Finding a crystal of the desired effective electron mass among crystals that contain aluminium

In this section, 10 crystals that contain aluminium were searched for one with an effective electron mass of 0.5 mₑ to within 0.1 mₑ. The runs were made one after another with r2SCAN in GPAW.

The table below lists the minimum direct gap of the candidates, taken from earlier calculations.

```
candidate  structure  minimum direct gap (eV)
AlAgTeS         Pmm2                    0.319
Al2BN3        P6_3mc                    5.153
Al3P2N          P3m1                    0.598
GaAl3N4         P3m1                    3.930
LuAlO3          Imma                    5.188
Al5SbAs5P         Cm                    1.001
AlIn3N4         C2/m                    1.678
Al5InN6           Cm                    3.193
YAlO3           R-3c                    5.697
AlIn2P3        I-4m2                    1.771
```

In choosing among the candidates, use was made of earlier results for crystals that contain aluminium: those with a larger minimum direct gap had mostly shown a larger effective electron mass.

The search began with AlIn3N4, which gave 0.1 mₑ.

This was too low, so a crystal with a larger minimum direct gap was taken next: GaAl3N4, whose minimum direct gap was 3.930 eV. It gave 0.3 mₑ.

As the value was below the target, LuAlO3 was calculated next, having a larger minimum direct gap, 5.188 eV. It gave 0.7 mₑ.

A straight line through the last two results put the target at a minimum direct gap of about 4.559 eV. Of the candidates left, Al2BN3 came nearest, at 5.153 eV, and it gave 0.5 mₑ.

This crystal was therefore the one sought, and the search ended after four runs.